Search among 13 sheets that contain aluminium for an electron affinity of 2.535 eV, tolerance 0.080 eV. Each candidate run separately with PBE+D3(BJ) in VASP.

The table lists the band gap for each candidate. These values come from earlier calculations.

<table>
<tr><th>candidate</th><th>form</th><th>band gap (eV)</th></tr>
<tr><td>AlAgCl4</td><td>2 layers</td><td>3.07</td></tr>
<tr><td>NbAlBr2N2</td><td>2 layers</td><td>1.03</td></tr>
<tr><td>AlCl3</td><td>3 layers</td><td>5.26</td></tr>
<tr><td>AlOF</td><td>3 layers</td><td>5.57</td></tr>
<tr><td>AlB3P2N2</td><td>single layer</td><td>1.65</td></tr>
<tr><td>AlGaIn2Se6</td><td>single layer</td><td>1.16</td></tr>
<tr><td>AlClO</td><td>2 layers</td><td>5.85</td></tr>
<tr><td>AlGaCl6</td><td>2 layers</td><td>3.86</td></tr>
<tr><td>AlCuI4</td><td>2 layers</td><td>0.53</td></tr>
<tr><td>Al2SeS</td><td>single layer</td><td>2.07</td></tr>
<tr><td>Al2PCl</td><td>single layer</td><td>0.66</td></tr>
<tr><td>AlAuSe2</td><td>4 layers</td><td>0.41</td></tr>
<tr><td>MgAl2S4</td><td>single layer</td><td>2.14</td></tr>
</table>

Among sheets that contain aluminium, earlier results link a larger band gap to a smaller electron affinity in most cases. The choice follows this.

Started with AlCuI4. Got 4.211 eV.

Over target, so larger band gap next. Candidate AlGaCl6, band gap 3.86 eV. Result: 3.979 eV.

The value is too high. With a larger band gap of 5.85 eV, AlClO is next and gives 2.000 eV.

From the last two results, a straight line points to a band gap of about 5.31 eV. Ran AlCl3 (5.26 eV): 2.526 eV.

This is the crystal we were looking for. The search ends.